We want the biaxial strain in the (001) plane at which the volume per atom of Mo3P (I-42m) reaches 14.772 Å³, within 0.020 Å³, and we find it with PBE calculations in VASP 6.6.1. The runs are limited to -0.5, 0, +0.5 and +1 %, and nothing in between.

We begin with 0 %, which gives 14.636 Å³.

Right now we are too low. Here the physics helps: stretching a crystal usually gives it more volume. That points us to +0.5 %, which gives 14.718 Å³.

We take a linear estimate through the last two runs: about +0.83 %. The nearest available setting, +1 %, gives 14.802 Å³.

Here the search runs out of settings. 14.772 Å³ sits between what +0.5 % and +1 % give, and those two are neighbours, but each falls outside the tolerance. The best we have is +1 % at 14.802 Å³. A straight line between their results crosses 14.772 Å³ near +0.82 %.